The task is to find which of 11 crystals that contain indium comes to a Young's modulus of 209.1 GPa, allowing 4.0 GPa. The candidates are calculated with PET-OMAD-S in UPET, one at a time. For each candidate, the volume per atom has been calculated before, and the values are given in the table below.

\begin{tabular}{lrr}
\hline
candidate & structure & volume per atom (Å³) \\
\hline
InBPN & R3m & 13.737 \\
GaIn3Sb4 & P-43m & 32.989 \\
AlGa3In8P12 & P1 & 23.570 \\
Ga3InN4 & Cm & 12.377 \\
InBiS2 & P2\_1/m & 26.178 \\
AlIn4As3P2 & C2 & 25.872 \\
Al2In3SbP4 & Cm & 24.893 \\
Ga4InAs2P3 & Cm & 22.094 \\
AlGa2In2P5 & R3m & 22.263 \\
In7SbAs5P & R3m & 28.680 \\
In5As3N2 & R3m & 22.723 \\
\hline
\end{tabular}

Among crystals that contain indium, the Young's modulus has mostly been found to decrease as the volume per atom becomes larger in earlier results, so this helped decide which candidate to try next.

The search starts with AlIn4As3P2, which gives 74.1 GPa. The value is too low. The next choice is therefore Ga3InN4, which has a smaller volume per atom of 12.377 Å³, and its result is 208.9 GPa. This is within the tolerance of the target, so this crystal is the one that was looked for.